We want to know the biaxial strain in the (100) plane for which the band gap of Cd2SnO4 (Pbam) comes to 1.992 eV within 0.020 eV. Calculations with evGW@r2SCAN, carried out in VASP, will tell us. All calculations start from structures that were relaxed with HSE06 in a previous step. For this task, the runs have been set up at -2.4, -1.2, 0, +1.2 and +2.4 % and at no other settings.

The first calculation, at −2.4 %, yields 2.173 eV.

Since the first run already sat at an end of the range and came out too high, the search can only move the other way. 0 % gives 2.003 eV.

This result is within the tolerance, which completes the search.